## Adjusting strain along [111] under uniaxial stress to reach a specified density of states near the Fermi level in V3Ge (Pm-3n)

The aim is to find the strain along [111] under uniaxial stress at which V3Ge (Pm-3n) has a density of states near the Fermi level of 1.44 states/eV per atom, within 0.01 states/eV per atom. Each run is a PBEsol calculation in SIESTA. The structures used here come from an earlier relaxation with r2SCAN. The available settings are 0, +1, +2 and +3 %, and runs at any other setting are not possible.

The first run, at 0 %, gives 1.53 states/eV per atom. The value from the first run, taken at a range limit, exceeds the target. The search continues on the one open side with +2 %, which gives 1.48 states/eV per atom.

The last two results, joined by a straight line, reach the target at about +3.6 %. At +3 %, the nearest available setting, the result is 1.44 states/eV per atom. This is within the tolerance, and the search ends after three runs.

All runs from the text above, in order of execution, are collected in the table below.

```
strain (%),DOS within 0.2 eV of the Fermi level (states/eV per atom)
0,1.53
2,1.48
3,1.44
```